Biaxial strain in the (0001) plane required for a target in-plane stress in RbKSn2O3 (R-3m)

The aim is to find the biaxial strain in the (0001) plane at which the in-plane stress of RbKSn2O3 (R-3m) reaches 0.5 GPa, within 0.1 GPa. This is determined from PBEsol calculations in VASP. Results can be obtained for -1, -0.5, +0.5 and +1 %, and for no setting in between or beyond.

A first run at +1 % yields 1.0 GPa.

So far the result is too high. It is known that more stretching needs more tensile stress. This points to +0.5 % as the next setting, and it gives 0.5 GPa.

The value falls inside the tolerance, which ends the search.